Using VASP 6.6.1 with PBEsol, candidates from 11 crystals of space group Imm2 that contain oxygen are calculated one by one until the shear modulus matches 41.6 GPa within 4.0 GPa.

Earlier calculations give the formation energy of each candidate, listed in the table below.

```
candidate    formation energy (eV/atom)
Na3P2NO6                          -1.50
CsRbO2                            -1.10
Si2GeSnO8                         -2.20
Na2LiN3O6                         -0.96
SiGeSn2O8                         -1.95
BaSrCa2Sb2O                       -1.64
BaSc2TiO6                         -3.28
MgSiO3                            -2.73
Ta2AlRhO8                         -2.51
ZnSiO3                            -2.20
CsRb5O6                           -1.09
```

The choice is guided by earlier results for crystals of space group Imm2 that contain oxygen, where a lower shear modulus is mostly found together with a higher formation energy.

1. First, Si2GeSnO8 is calculated, giving 128.7 GPa.
2. With the value above the target, Na2LiN3O6 is chosen for its higher formation energy of -0.96 eV/atom. It yields 8.2 GPa.
3. Since the result is too low, we pick a crystal with a lower formation energy, namely BaSrCa2Sb2O (-1.64 eV/atom), and get 24.8 GPa.
4. Too low. A lower formation energy is needed, so SiGeSn2O8 (-1.95 eV/atom) is next, giving 98.2 GPa.

Here the search comes to an end without finding a suitable crystal. Based on the results and on the rule used to choose candidates, a formation energy between -1.95 eV/atom and -1.64 eV/atom would be needed, but none of the untried candidates has one. For reference, the closest result was for BaSrCa2Sb2O, at 24.8 GPa.